**The density of GaCuSeS (Cc) as a function of pressure**

The question is this. At which pressure does the density of GaCuSeS (Cc) reach 5.4 g/cm³, within 0.1 g/cm³? We answer it with calculations using PET-OMat-S in UPET. Not every setting can be computed. The runs are limited to 0, 2, 4 and 8 GPa.

The first run, at 0 GPa, gives 4.9 g/cm³.

Here the result is too low. Since pressure raises the density, we can tell where to look rather than guess. The next run uses 4 GPa, and it yields 5.1 g/cm³.

From the last two points, a straight line predicts the target at roughly 10.0 GPa. At 8 GPa, the nearest available setting, we get 5.4 g/cm³.

That is close enough to 5.4 g/cm³, and we can stop here.

For reference, all of these runs are collected in the table that follows. They appear in the order in which they were carried out.

```
pressure (GPa)	density (g/cm³)
0	4.9
4	5.1
8	5.4
```